We searched for the pressure that brought the lattice parameter c of Os (hcp) to 4.301 Å, to within 0.001 Å, using PET-MAD-S 1.6 calculations in UPET 0.3.1. Only a fixed set of settings was available for the simulations: 0, 2.5, 5 and 7.5 GPa.

At 0 GPa, the starting point, the result was 4.328 Å. With the current value too high, the search drew on a basic fact: pressure usually shortens the lattice parameters. Following it, the next run was made at 5 GPa and gave 4.309 Å.

Drawing a straight line through the two latest results suggested about 7.1 GPa. The nearest setting, 7.5 GPa, gave 4.300 Å. This matched 4.301 Å closely enough, and the search was complete.